**Matching a target ionisation energy within films with (11-20) faces**

Question: which of the 14 films with (11-20) faces reaches an ionisation energy of 7.14 eV, within 0.10 eV? It is answered by calculating one candidate at a time with PBE0 in the unnamed plane-wave code. The crystal structures were relaxed beforehand with another method, PBEsol. From earlier calculations, the candidates have the band gaps shown in the table.

| candidate | crystal structure | film | band gap (eV) |
|---|---|---|---|
| YScInN3(11-20) | P3m1 | 10.0 Å | 2.6 |
| AlGa4Sb5(11-20) | R3m | 4.3 Å | 2.3 |
| GaIn3N4(11-20) | R3m | 8.6 Å | 2.0 |
| AlIn4Sb2P3(11-20) | R3m | 8.6 Å | 2.3 |
| MgGaInO4(11-20) | R3m | 5.0 Å | 3.9 |
| LaAlO3(11-20) | R-3c | 8.0 Å | 6.1 |
| Zn5Te3S2(11-20) | R3m | 8.2 Å | 3.5 |
| AlBiO3(11-20) | R3c | 10.7 Å | 4.0 |
| Sc2AlInN4(11-20) | R-3m | 6.3 Å | 2.4 |
| ScZnInO4(11-20) | R3m | 8.5 Å | 4.2 |
| Sc3InN4(11-20) | R-3m | 8.0 Å | 2.1 |
| ZnS(11-20) | P6_3mc | 9.5 Å | 4.5 |
| Pb5Te2Se2S(11-20) | R3m | 6.6 Å | 1.6 |
| Al2TeC(11-20) | R3m | 10.8 Å | 1.9 |

Among films with (11-20) faces, a larger band gap has mostly gone with a higher ionisation energy in earlier results, so the search uses this as a guide. For LaAlO3(11-20), the first candidate, the calculation gives 7.56 eV. Since the value is too high, the search moves to a smaller band gap. The choice is ZnS(11-20) (4.5 eV), which gives 7.21 eV. This is the crystal that was looked for, so the search ends here.